### Locating a target ionisation energy within a set of films with (10-10) faces

The aim was to identify, among 14 films with (10-10) faces, a crystal whose ionisation energy is 5.7 eV to within 0.1 eV, with each candidate calculated in turn by PBE in GPAW. All calculations were carried out on structures that had been relaxed beforehand using PBEsol.

From earlier calculations, the band gap is available for all candidates. These values are listed below.

| candidate | crystal structure | film | band gap (eV) |
|---|---|---|---|
| PbSnS2(10-10) | R-3m | 5.9 Å | 0.47 |
| CdTe(10-10) | wurtzite | 15.9 Å | 1.23 |
| Ga3As2N(10-10) | – | 10 Å, N at the surface | 0.19 |
| GaInS3(10-10) | R32 | 5.5 Å | 1.99 |
| Ga2SbAs(10-10) | – | 8 Å, As at the surface | 0.73 |
| SiC(10-10) | wurtzite | 16.0 Å, H-capped | 2.61 |
| AlP(10-10) | wurtzite | 16.7 Å | 1.81 |
| K2HfSb2S6(10-10) | P-3 | 17.6 Å | 1.63 |
| BN(10-10) | wurtzite | 13.2 Å | 3.84 |
| ZnSe(10-10) | wurtzite | 10.4 Å | 1.81 |
| Ga3As2P(10-10) | – | 10 Å, P at the surface | 1.22 |
| Zn3Te2S(10-10) | – | 11 Å, S at the surface | 1.44 |
| ScGa2InO6(10-10) | P-3m1 | 11.5 Å | 1.89 |
| Sc2AlN3(10-10) | P-3m1 | 10.7 Å | 0.96 |

The choice among the candidates is guided by earlier results for films with (10-10) faces, in which a larger band gap mostly came with a higher ionisation energy.

We began with Zn3Te2S(10-10), whose ionisation energy comes out as 5.4 eV.

The value lies below the target, and the next candidate, AlP(10-10), has a larger band gap of 1.81 eV. It yields 5.7 eV.

Since this lies within the tolerance, this crystal is the one that was looked for, and two runs were needed in all.